Calculations with LDA in CP2K 2026.2 determine the pressure at which CsCaF3 (cubic perovskite) has a lattice parameter a of 4.336 Å, to within 0.007 Å. The available settings are limited to 0, 2, 4 and 6 GPa.

First run, at 0 GPa: 4.429 Å.

Current result: too high. Because pressure usually shortens the lattice parameters, the search moves to 4 GPa. Result: 4.349 Å.

The value moved toward the target without reaching it, so the next run goes further, to 6 GPa. It gives 4.316 Å.

The search stops with no accepted setting. The results for 4 GPa and 6 GPa, which are neighbouring settings, enclose the target of 4.336 Å, but both miss the tolerance. 4 GPa gives the nearest value, 4.349 Å. A linear estimate places the target near 4.8 GPa.